The target is a formation energy of -1.59 eV/atom, with a tolerance of 0.08 eV/atom, and the candidates are 9 crystals of space group P6_322 that contain oxygen. Their formation energy is calculated individually with PBEsol in the unnamed code.

Earlier calculations provide the volume per atom for all candidates. These values are collected below.

```
candidate  volume per atom (Å³)
GeO2                       17.6
CO2                         8.7
SnO2                       24.0
Ni3O                        9.9
BaAl2O4                    14.8
BaGa2O4                    15.7
ReO3                       11.3
RuO3                       10.4
SiO2                       15.9
```

Among crystals of space group P6_322 that contain oxygen, a larger volume per atom has mostly gone with a lower formation energy in earlier results, and the choice is made accordingly.

Starting with BaAl2O4, one obtains -3.08 eV/atom. The result falls short of the target. The next candidate is therefore Ni3O, whose volume per atom is smaller at 9.9 Å³. Its result is -0.05 eV/atom. By a linear estimate, the target corresponds to a volume per atom of about 12.4 Å³. The candidate nearest to this, ReO3 at 11.3 Å³, yields -1.64 eV/atom. With this result the search among the crystals is complete, after three runs.